## The pressure that gives BaSe (rock salt) a chosen minimum direct gap

For BaSe (rock salt), the minimum direct gap depends on pressure. The aim is a value of 1.88 eV, within 0.02 eV. The calculations are done with LDA (VWN) in FLEUR. The crystal structures were relaxed beforehand with PBEsol. The settings at which a calculation may be performed are restricted to 0, 2, 4 and 8 GPa.

The first run is at 0 GPa. It gives 2.00 eV. The first run used a setting at one end of the range. Its result was too high. Only settings on one side remain. The next run uses 4 GPa. It gives 1.79 eV. Draw a straight line through the last two results. It meets the target near 2.3 GPa. The closest setting is 2 GPa, which gives 1.89 eV. This is within the tolerance. The search ends here.